Search over biaxial strain in the (0001) plane for a target band gap in MgCdGeSnO6 (R3)

Using PBE0@PBE in GPAW, we searched for the biaxial strain in the (0001) plane that brings the band gap of MgCdGeSnO6 (R3) to 3.81 eV, with a tolerance of 0.03 eV. Structural relaxation had already been carried out with r2SCAN before these values were calculated. Our runs are restricted to -3, -1.5, 0, +1.5 and +3 %, which means any answer must come from among these points.

A first run at 0 % yielded 3.96 eV.
That was higher than wanted, but one run could not show which way to go, so we probed at -3 % as well and found 4.17 eV.
A linear estimate from the latest two points places the target at roughly +2.1 %, and the run at the nearest setting, +1.5 %, returned 3.79 eV.
This brought the search to an end after three runs: the setting +1.5 % gives 3.79 eV, as close to 3.81 eV as required.